# The biaxial strain in the (110) plane at which Zr2CuSe4 (spinel) reaches a set mean nearest-neighbour distance

The target is a mean nearest-neighbour distance of 2.4465 Å for Zr2CuSe4 (spinel), with a tolerance of 0.0006 Å. The setting varied is the biaxial strain in the (110) plane. Each run uses PET-OMAD-S in UPET 0.3.1. Calculations are available only at -0.5, 0, +0.5 and +1 %.

The first run is at 0 %. It gives 2.4436 Å. A result that is too low calls for a change of setting. The change is chosen because stretching a crystal usually moves its atoms apart. +1 % is taken next. It yields 2.4518 Å. The last two runs define a straight line. It meets the target at about +0.35 %. The next run is at +0.5 %, the nearest available setting, and gives 2.4468 Å. This is within the tolerance. The search ends here.

The following table repeats the runs from the text. Their order matches the order in which they were made.

```
strain (%)	mean nearest-neighbour distance (Å)
0	2.4436
1	2.4518
0.5	2.4468
```